The goal is a longitudinal speed of sound of 5.9 km/s, within 0.1 km/s. The candidates are 8 crystals that contain tin. We calculate them one after the other with SevenNet-0, using SevenNet.

Here is the volume per atom for each candidate, taken from earlier calculations.

```
candidate     structure  volume per atom (Å³)
SnPb3S4          P4/mmm                26.556
SnPb3Se4         P4/mmm                29.530
CaCuAuSn2           P-1                23.275
SnPb3Te4         P4/mmm                34.811
Ca2IrSnO6        P4/mmm                12.961
SiGe2SnO8           P-1                 9.958
CoRuSn8           I-4c2                23.116
Li2MgSnSe2S2         Pc                24.604
```

Among crystals that contain tin, the longitudinal speed of sound is mostly lower where the volume per atom is larger. This is known from earlier results. We choose candidates with it in mind.

We start with SnPb3Se4. Its longitudinal speed of sound comes out as 3.0 km/s.

Too low. We move to a smaller volume per atom and choose Ca2IrSnO6, whose volume per atom is 12.961 Å³. The result is 6.0 km/s.

This value is close enough to 5.9 km/s. We have found our crystal.